Which of these 13 crystals that contain phosphorus reaches a bulk modulus of 90.22 GPa (within 4.00 GPa)? We check one candidate after another with SevenNet-0 calculations in SevenNet 0.13.0.

From previous calculations, we already know the mean nearest-neighbour distance of every candidate. They are listed below.

```
candidate	mean nearest-neighbour distance (Å)
Al6PN5 (Cm)	1.94
Y4ZnP4O (P-43m)	2.28
Al12SbAs2P9 (Cm)	2.39
Ga5Sb2AsP2 (Cm)	2.46
Al3In3SbAs4P (Cm)	2.50
Ca3GeP (Pm-3m)	2.91
Ga2InP3 (I-4m2)	2.42
Al2Ga2SbP3 (Pm)	2.40
Al3BAs2P2 (Pmm2)	2.28
CdSnP2 (Amm2)	2.53
TaNbWP3 (Amm2)	2.49
Y3InP3N (P4/mmm)	2.74
In7Sb2P5 (R3m)	2.61
```

Earlier results for crystals that contain phosphorus show that those with a larger mean nearest-neighbour distance mostly have a lower bulk modulus. We use that to pick the next candidate.

First up is Ga2InP3, with a bulk modulus of 68.94 GPa.

That is too low, so we pick a crystal with a smaller mean nearest-neighbour distance next: Y4ZnP4O, whose mean nearest-neighbour distance is 2.28 Å. It gives 88.32 GPa.

This crystal meets the target of 90.22 GPa within the tolerance, and the search ends.